Using PBEsol in GPAW, we will calculate the Young's modulus of 9 crystals that contain barium one by one until we find one at 145.5 GPa, allowing a deviation of 8.0 GPa. Here is the formation energy of every candidate, taken from earlier calculations:

| candidate | structure | formation energy (eV/atom) |
|---|---|---|
| BaNbO3 | cubic perovskite | −2.95 |
| BaPb2 | CdI2 type | −0.51 |
| BaCl2 | P-62m | −2.63 |
| Ba4GeBr4 | P-43m | −1.56 |
| BaVO3 | cubic perovskite | −2.74 |
| BaSrPb4 | P2_1/m | −0.46 |
| BaAl2 | cubic Laves | −0.24 |
| BaSnP2O8 | P-3m1 | −2.37 |
| BaPdO2 | P4/mmm | −1.58 |

Among crystals that contain barium, those with a higher formation energy have mostly shown a lower Young's modulus in earlier results. That rule guides the choice here.

We begin with BaSrPb4. Its calculated Young's modulus is 38.8 GPa.

Because the result is too low, we choose BaPdO2, whose formation energy of −1.58 eV/atom is lower. Its result is 151.1 GPa.

That value is close enough to the target of 145.5 GPa, and this crystal is the one the search was after. It took two runs.